## Screening crystals that contain titanium for a target density

Question: which of 13 crystals that contain titanium reaches a density of 4.634 g/cm³, to within 0.200 g/cm³? Candidates are run one after another with r2SCAN in the unnamed code. Here is the mean atomic mass of every candidate, known beforehand:

```
candidate    structure  mean atomic mass (u)
Ti3Cu7Mo3          R3m                  67.4
ZrTi4N5           R-3m                  35.3
Hf5TiTe6         P-62m                 142.2
ZrTi3NbN5         I4mm                  39.8
TiPdSi2           Pmmm                  52.6
TiAl3             Cmmm                  32.2
Ti2NbSi4Ge2       C222                  49.6
TiMo3N4          P-3m1                  49.0
Ba4Zr3TiO12     P4/mmm                  53.1
TiCu2Mo           Pmmm                  67.7
TiNb4CN4           R3m                  48.8
Ti2Sn3O10      P-42_1m                  40.8
Ti3Sn            Fm-3m                  65.6
```

Since earlier results for crystals that contain titanium show a higher mean atomic mass mostly going with a higher density, the search follows that pattern when choosing candidates.

First up is ZrTi3NbN5. Its density comes out at 6.397 g/cm³. That is too high, so next comes a crystal with a lower mean atomic mass: TiAl3, at 32.2 u. It gives 3.349 g/cm³. A straight line through the last two results puts the target at a mean atomic mass of about 35.4 u. Of the crystals left, ZrTi4N5 comes nearest (35.3 u) and gives 5.862 g/cm³. We stopped here without finding a suitable crystal. Judging by the data collected and the rule that guided the choices, a mean atomic mass from 32.2 u to 35.3 u is what's needed. None of the candidates not yet computed sits in that window. The best we got was 5.862 g/cm³, for ZrTi4N5.